At which isotropic strain does the pressure of Ti3Al (P6_3/mmc) come to -14.3 GPa, to within 1.0 GPa? This is answered here by r2SCAN calculations using the unnamed plane-wave code. Runs are limited to the following settings: -3.43, -2.87, -0.82, +0.49 and +5.44 %.

The first run, at -2.87 %, gives 12.4 GPa. The current value being too high, the next setting is taken on the side indicated by the fact that compressing the lattice raises the pressure. At -0.82 %, 3.1 GPa is found. From a straight line through the two latest points, the target is expected at about +3.02 %. A run at +5.44 %, the nearest possible setting, gives -14.3 GPa. The tolerance is met, and no further runs are needed. In all, three runs were made.